**Searching crystals that contain germanium for one with a wanted formation energy**

To find, among 11 crystals that contain germanium, the one with a formation energy of -2.5448 eV/atom, within 0.1000 eV/atom, I calculated the candidates one by one using MACE-MPA-0 in MACE 0.3.16. For each candidate, the volume per atom is known from earlier calculations. Here they are:

```
candidate             volume per atom (Å³)
Zr2Ti2Si3Ge (Pm)                    16.477
InGe2Sb3Se8 (C222)                  26.285
Ni2GeP (P-6m2)                      13.443
ZrGeO4 (Pmmm)                       11.664
GeBi4 (I4/mmm)                      29.732
TiSi2GeO8 (Immm)                     9.063
Fe3GeSn (R3m)                       15.035
ZrSiGe2O8 (C2)                      18.054
DyAuGe (P6_3mc)                     21.137
Zn2Cu4GeSnSe8 (Amm2)                23.253
Zr2Ni2SiGe (Pmn2_1)                 15.534
```

Earlier results for crystals that contain germanium show that those with a larger volume per atom mostly have a higher formation energy, and I used this to guide the choice.

To begin with I took InGe2Sb3Se8, which gave -0.2042 eV/atom. That is too high, so next I took a crystal with a smaller volume per atom: ZrGeO4, whose volume per atom is 11.664 Å³. It gave -2.5223 eV/atom. That makes this crystal the one being looked for, and the search stops here.